Calculations with PBE0@PBE in GPAW were made, one candidate at a time, to find which of 10 films with (11-20) faces had an electron affinity of 0.9 eV within 0.1 eV. Relaxation of the structures had been done with PBEsol, ahead of the calculations listed here. The candidates, with their band gap from earlier calculations, were as follows.

| candidate | crystal structure | film | band gap (eV) |
|---|---|---|---|
| Ga3As2P(11-20) | P3m1 | 9.9 Å | 2.1 |
| Al2O3(11-20) | R-3c | 4.8 Å | 5.5 |
| CdSnO3(11-20) | R-3 | 8.2 Å | 3.3 |
| BaAg2S2(11-20) | P-3m1 | 4.3 Å | 3.0 |
| In2AsP(11-20) | P3m1 | 8.4 Å | 2.6 |
| Al2Ga5In3N10(11-20) | – | 8 Å, Al at the surface | 2.9 |
| AlGa2AsP2(11-20) | P3m1 | 3.9 Å | 3.3 |
| Li2TaNbO6(11-20) | R-3 | 5.2 Å | 6.1 |
| NaTaO3(11-20) | R3c | 5.5 Å | 6.4 |
| NaNbO3(11-20) | R3c | 5.5 Å | 5.9 |

The candidates were ordered using earlier results for films with (11-20) faces: in those, a larger band gap mostly meant a smaller electron affinity.

1. The search began with CdSnO3(11-20), which gave 5.2 eV.
2. The result was too high. Next came NaTaO3(11-20), with a larger band gap of 6.4 eV, which gave 1.0 eV.

This crystal met the target within the tolerance, so the search ended here.